## Finding the biaxial strain in the (110) plane for a set mean nearest-neighbour distance in TaNb2AlW4 (P4/mmm)

Runs with PET-MAD-S 1.6 in UPET determine the biaxial strain in the (110) plane at which TaNb2AlW4 (P4/mmm) has a mean nearest-neighbour distance of 2.7862 Å, within 0.0020 Å. Only the settings 0, +1.2, +2.4 and +3.6 % are available for this search.

At 0 %, the first calculation gives 2.7746 Å. The value so far is too low. Since stretching a crystal usually moves its atoms apart, the search moves to +2.4 %, which gives 2.7962 Å.

A straight line through the last two runs reaches the target at about +1.3 %. The nearest available setting is +1.2 %, and it gives 2.7850 Å. The value falls within the tolerance of the target, which ends the search.